Target: an elastic constant C44 of 15 GPa, within 1 GPa, among 11 crystals that contain calcium. Each candidate is calculated separately with MACE-MPA-0 in MACE 0.3.16. The table lists the mean nearest-neighbour distance of each candidate, known from previous calculations.

| candidate | structure | mean nearest-neighbour distance (Å) |
|---|---|---|
| CaTi2SnO6 | Fm-3m | 2.123 |
| Ca2Cr2O5 | P4/mmm | 2.088 |
| Ca3Cd8 | Im-3m | 3.088 |
| Ba4CaO5 | I4/m | 2.592 |
| CaMn2Se4 | spinel | 2.641 |
| Ca4BiPO | I4mm | 2.594 |
| CaCu2PbSe4 | P4/mmm | 2.641 |
| Ca4BiSbO | I4mm | 2.730 |
| Ca3Zn2O5 | R-3m | 2.293 |
| Ca3PN | Pm-3m | 2.567 |
| BaCa3 | Fm-3m | 3.920 |

Guide for the choice: in earlier results for crystals that contain calcium, those with a larger mean nearest-neighbour distance mostly have a lower elastic constant C44.

1. The first run is for Ca4BiSbO: 29 GPa.
2. The result is above the target, so the next candidate should have a larger mean nearest-neighbour distance. Ca3Cd8 has 3.088 Å and comes out at 22 GPa.
3. That's too high, so next is a crystal with a larger mean nearest-neighbour distance: BaCa3, at 3.920 Å. It gives 15 GPa.

This crystal fits the target of 15 GPa. The search ends here.